For 9 point defects in crystals that contain magnesium, the question is which one reaches a change in volume per atom of −1.18 % within 0.10 %. One candidate after another is calculated with PBEsol+D3, using SIESTA 5.4.2.

Earlier calculations give the distance to the site's neighbours of each candidate, as listed below.

| candidate | crystal structure | defect | mean distance to neighbours (Å) |
|---|---|---|---|
| Mg2AsI | P3m1 | 11.1% Te, −0.75% biaxial strain in the (0001) plane | 2.78 |
| Mg2IBr3 | P3m1 | 11.1% S | 2.47 |
| MgBr2 | CdI2 type | 11.1% In, −0.5% biaxial strain in the (0001) plane | 2.84 |
| MgCdSe2 | P6_3mc | 6.25% Br | 2.80 |
| MgCdSeS | R3m | 25% Br | 2.78 |
| MgHgS2 | P3m1 | 11.1% Ga | 2.34 |
| MgZnO2 | Pmn2_1 | 12.5% Al, +2% biaxial strain in the (001) plane | 1.82 |
| MgZn4O5 | I-4m2 | 12.5% Al | 1.81 |
| Mg3Se2S | P-3m1 | 8.33% Al | 2.66 |

Previous results show a trend within point defects in crystals that contain magnesium: a larger distance to the site's neighbours mostly goes with a larger change in volume per atom. The search uses this to choose.

The search starts with MgBr2 with 11.1% In, whose change in volume per atom is found to be 0.77 %.

A smaller distance to the site's neighbours is needed after this high result, and Mg2IBr3 with 11.1% S, at 2.47 Å, is calculated next, giving −1.23 %.

Since its value falls within the tolerance, this crystal is the one sought.